### Target uniaxial stress of LaYPt4Si4 (Cmmm) by varying the strain along [100] under uniaxial stress

We searched for the strain along [100] under uniaxial stress that brings the uniaxial stress of LaYPt4Si4 (Cmmm) to 0.37 GPa within 0.06 GPa, using r2SCAN in VASP. No setting other than -1, -0.5, +0.5 and +1 % can be run.

A first calculation at -1 % yields -0.61 GPa. Because more stretching needs more tensile stress, a result that is too low points to -0.5 %. That run gives -0.28 GPa. From a straight line through the last two runs, the estimate is +0.48 %. The run at +0.5 %, nearest to it, gives 0.34 GPa. This lies close enough to the target of 0.37 GPa, and the search is complete after three runs.